For CdTe (zinc blende), we look for the thickness of a film with (110) faces that gives an electron affinity of 3.762 eV within 0.020 eV, using PBE calculations in PySCF. We first relax all structures with PBEsol and then run the calculations on them. The setup permits runs at 7, 9.3, 11.6 and 13.9 Å. No intermediate or further settings enter the calculation.

The first run, at 7 Å, gives 3.557 eV. With the first setting at the edge of the range and its value too low, the search has only one direction to go. It proceeds to 9.3 Å, which gives 3.667 eV. The direction is right and the step too small. We run next at 11.6 Å, which yields 3.764 eV. This lies within the tolerance, and the search ends after three runs.